We sought the pressure at which the Fermi velocity of MgZn (CsCl type) reaches 13.01 ×10⁵ m/s within 0.01 ×10⁵ m/s, using r2SCAN calculations in VASP 6.6.1. Calculations are available only at the following settings: 0, 2.5, 5 and 7.5 GPa.

The first run, at 0 GPa, gives 13.23 ×10⁵ m/s.

Since the initial calculation was performed at the extreme setting and already exceeded the target, the search could continue in one direction only. The setting 5 GPa was examined next and yielded 13.07 ×10⁵ m/s.

A straight line through the last two runs reaches the target at about 6.9 GPa. The nearest available setting, 7.5 GPa, gives 13.02 ×10⁵ m/s.

This agrees with the target of 13.01 ×10⁵ m/s within the tolerance, and the search ends after three runs.